### Strain along [0001] under uniaxial stress as a control on the volume per atom of WMoS4 (P-6m2)

We ask at which strain along [0001] under uniaxial stress the volume per atom of WMoS4 (P-6m2) reaches 17.82 Å³, within 0.04 Å³, and answer this with calculations using PBE+D3(BJ) in VASP 6.6.1. Only the settings 0, +1.2, +2.4 and +3.6 % enter the calculations, so the answer must come from among them.

A first run at 0 % returns 17.34 Å³. The value so far is too low. Since stretching a crystal usually gives it more volume, the search moves to +2.4 %, which gives 17.73 Å³.

Still short of the target after a step in the right direction, the search proceeds to +3.6 % and finds 17.93 Å³. Between the adjacent settings +2.4 % and +3.6 %, the result passes through 17.82 Å³, but neither setting comes within the tolerance. Of the two, +2.4 % lies closer, giving 17.73 Å³. Interpolating linearly, the target corresponds to roughly +2.9 %.

The following table collects each run in turn, from first to last.

```
strain (%),volume per atom (Å³)
0,17.34
2.4,17.73
3.6,17.93
```